**Tuning the mean nearest-neighbour distance of BaNbAl2O6 (I-42m) through the pressure**

To find the pressure at which BaNbAl2O6 (I-42m) attains a mean nearest-neighbour distance of 2.000 Å, within 0.001 Å, we performed a series of r2SCAN calculations with VASP 6.6.1. Since runs are possible only at 0, 2, 4 and 6 GPa, the answer is restricted to these values.

An initial calculation at 0 GPa yields 2.017 Å. It is known that pressure usually brings the atoms closer together. As the current result was too high, this pointed to 4 GPa as the next setting, and the run there gave 2.006 Å.

Drawing a straight line through the last two points suggests that the target is reached at roughly 6.2 GPa. At the nearest available setting, 6 GPa, the calculation yields 2.001 Å. The result is thus within the tolerance, and the search concluded after three runs in total.